Picking a crystal with a set elastic constant C13 from crystals that contain nitrogen

Among 13 crystals that contain nitrogen, we look for one with an elastic constant C13 of 53 GPa, within 4 GPa, calculating each candidate separately with LDA in CP2K 2026.2.

Below, the formation energy of each candidate is given as found in earlier calculations.

```
candidate        formation energy (eV/atom)
GaAlN2 (R-3m)                        -0.985
ZnGeN2 (R-3m)                        -0.133
B2PN (R3m)                           -0.495
InBAsN (P3m1)                        -0.210
YScN2 (P4/mmm)                       -2.196
Al2PN (R3m)                          -0.848
Sn3N4 (P6_3/m)                       -0.005
ZrMoN2 (P-6m2)                       -1.334
B2AsN (P3m1)                         -0.060
GaAlN2 (P-4m2)                       -1.284
GaN (wurtzite)                       -0.808
MgSiN2 (P3m1)                        -1.122
AlGaInN3 (P3m1)                      -0.832
```

For crystals that contain nitrogen, earlier results suggest that the formation energy and the elastic constant C13 tend to move in opposite directions. Candidates with a higher formation energy are therefore expected to have a lower elastic constant C13.

1. The first candidate is GaN, and its elastic constant C13 comes out as 99 GPa.
2. The result lies above the target. The next candidate therefore has a higher formation energy: InBAsN, at -0.210 eV/atom, which gives 50 GPa.

This crystal meets the target within the tolerance, which ends the search after two runs.